We want the pressure at which Au5Sn (R32) has a density of 18.49 g/cm³, within 0.09 g/cm³. To find it, runs are made with PBEsol in the unnamed code. Calculations can be run only at the following settings: 0, 5, 10, 15 and 20 GPa.

The first run, at 10 GPa, gives 18.11 g/cm³.
The value so far is too low. Since pressure raises the density, the next setting to try is 20 GPa, which gives 18.92 g/cm³.
From the last two runs, a linear estimate places the target near 14.7 GPa. The run at 15 GPa, the nearest available, yields 18.53 g/cm³.
The value lies inside the tolerance, so the search finishes with three runs.